The search covers 13 crystals that contain aluminium for a maximum zone-centre phonon frequency without LO shift of 1097.92 cm⁻¹, within 30.00 cm⁻¹. Each candidate is run separately with CHGNet 0.3.0 in the chgnet package.

Each candidate's volume per atom, taken from earlier calculations:

| candidate | structure | volume per atom (Å³) |
|---|---|---|
| AlFeBi2O6 | P4/mmm | 11.6 |
| LuAlBi2O6 | P4/mmm | 13.1 |
| LaAlO3 | cubic perovskite | 11.1 |
| SrTiAl2O6 | P4/mmm | 10.1 |
| ScAl2GaO6 | R3 | 9.8 |
| AlBAsN | R3m | 13.1 |
| Al2NiPt | P4/mmm | 13.4 |
| AlAs | zinc blende | 23.6 |
| AlIn3As3N | P3m1 | 24.2 |
| La2AlFeO6 | R-3 | 11.8 |
| AlBO3 | R-3c | 8.1 |
| AlRuBi2O6 | P4/mmm | 11.9 |
| AlBN2 | P3m1 | 8.2 |

For crystals that contain aluminium, earlier results suggest that the maximum zone-centre phonon frequency without LO shift is mostly lower where the volume per atom is larger, so the choice follows the volume per atom. First candidate: Al2NiPt, with a maximum zone-centre phonon frequency without LO shift of 329.24 cm⁻¹. The result is too low. Next comes AlBO3, whose volume per atom is smaller (8.1 Å³). It gives 1113.42 cm⁻¹. With this result the search has found its crystal, after two runs.